We look for a formation energy of −0.831 eV/atom, within 0.090 eV/atom, among 15 crystals of three elements. Each candidate is calculated in turn with PBE in ABINIT. The table below collects the mean nearest-neighbour distance for every candidate, as found in earlier calculations.

| candidate | mean nearest-neighbour distance (Å) |
|---|---|
| HfSnO4 (P-4m2) | 2.05 |
| MgCN2 (R-3m) | 1.48 |
| LiAg2Sn (Heusler) | 2.90 |
| HfSnS4 (Cmmm) | 2.53 |
| Pb2SeS (P4/mmm) | 3.06 |
| ScInO3 (R32) | 2.12 |
| Li6TeO6 (R-3) | 1.92 |
| Ag2ClF (P4/mmm) | 2.57 |
| In2SbP (P3m1) | 2.66 |
| MgNbO3 (cubic perovskite) | 2.16 |
| Cd3SnSe4 (P4/mmm) | 2.85 |
| MgSiN2 (P3m1) | 1.79 |
| Ru4Si3Sn (R3) | 2.45 |
| NbFeSb (half-Heusler) | 2.58 |
| SiCO4 (P2_1) | 1.42 |

In previous results for crystals of three elements, the formation energy is mostly higher when the mean nearest-neighbour distance is larger. That trend guides which candidate to try.

Candidate 1 is Li6TeO6. The calculation gives −1.707 eV/atom. The result is too low. We move to a crystal with a larger mean nearest-neighbour distance, HfSnS4 (2.53 Å), which gives −0.831 eV/atom. This crystal is the one that was looked for, so the search stops here.